### Finding the biaxial strain in the (0001) plane at which GaSe (P6_3/mmc) reaches a target mean nearest-neighbour distance

This search varies the biaxial strain in the (0001) plane for GaSe (P6_3/mmc) until its mean nearest-neighbour distance comes within 0.0007 Å of 2.4540 Å. Each run uses r2SCAN+D3(BJ) in GPAW. Runs are possible only at 0, +0.8, +1.6 and +2.4 %.

The first run, at 0 %, gives 2.4444 Å.

The value so far is too low. Since stretching a crystal usually moves its atoms apart, the next run uses +0.8 %. It gives 2.4492 Å.

A straight line through the last two results puts the target at roughly +1.60 %. At +1.6 %, the nearest setting available, the value is 2.4541 Å.

This meets the target of 2.4540 Å within the tolerance, and the search stops.